**Finding the biaxial strain in the (001) plane that gives Ga2InSbAs2 (Imm2) a wanted volume per atom**

Here we search for the biaxial strain in the (001) plane that gives Ga2InSbAs2 (Imm2) a volume per atom of 27.7 Å³, within 0.1 Å³, using PET-OMat-S in UPET. Only the settings -2, -1, 0, +1 and +2 % are available for runs.

At +1 %, the first result is 28.0 Å³. The value is too high. Since stretching a crystal usually gives it more volume, the next setting to try is 0 %, which gives 27.7 Å³. That is close enough to the target of 27.7 Å³, and we are done after two runs.